Search over share of K replaced by Rb for the wanted band gap of KNbO3 (R3m)

This part of the work searches over share of K replaced by Rb for KNbO3 (R3m) until its band gap matches 3.05 eV to within 0.02 eV, using r2SCAN calculations in the unnamed code. We can carry out the calculations at 0, 33.3, 66.7 and 100 %, and at no other settings.

First up is the run at 0 %, which gives 2.74 eV. A value that is too low from the very end of the range narrows things down to one side. Our next run therefore used 66.7 %, and it returned 2.94 eV. The value moved toward the target but fell short, so the next run is further along, at 100 %, giving 3.05 eV. This is close enough to the target of 3.05 eV, and we stop after three runs.